## A search of crystals of four elements for a chosen effective electron mass

The aim is to identify, among 12 crystals of four elements, a crystal with an effective electron mass of 0.63 mₑ within 0.03 mₑ, calculating the effective electron mass of one candidate after another with revPBE in VASP. Structural relaxation was done separately, with PBE, prior to the calculations reported here.

Earlier calculations give the band gap of each candidate, as listed in the table below.

```
candidate           band gap (eV)
Ba2TiSnO6 (P4/mmm)           2.20
AlIn2As2P (P3m1)             0.44
LaTaSn2O6 (C2/m)             1.73
LaTaPb2O6 (C2/m)             2.09
Sc2Al3BN6 (P3m1)             2.53
LaZr2CuO6 (P4/mmm)           0.81
Y2Al3BN6 (P3m1)              2.00
LaHf2CuO6 (P4/mmm)           0.87
SrSc2TiO6 (R32)              2.26
Ba2ZrTiO6 (P4/mmm)           2.21
Ba2HfTiO6 (P4/mmm)           2.28
LaMg2TaO6 (C2/m)             3.27
```

The choice is guided by earlier results for crystals of four elements, in which the band gap and the effective electron mass mostly rise together.

The calculation for SrSc2TiO6, the first candidate, yields an effective electron mass of 1.19 mₑ. As the result is too high, the search moves to a smaller band gap and takes LaTaSn2O6 (1.73 eV), which comes out at 0.42 mₑ. The last two results, taken on a straight line, point to a band gap of about 1.87 eV, so Y2Al3BN6 is chosen, whose band gap of 2.00 eV is closest among those left. It gives 0.35 mₑ. The result for Y2Al3BN6 moved away from the target, against the rule of thumb, so the band gap is clearly not all that counts. The search continues nonetheless. As the result is too low, the search moves to a larger band gap and takes Ba2ZrTiO6 (2.21 eV), which comes out at 0.65 mₑ. The value is close enough to the target of 0.63 mₑ, so the search ends with this crystal.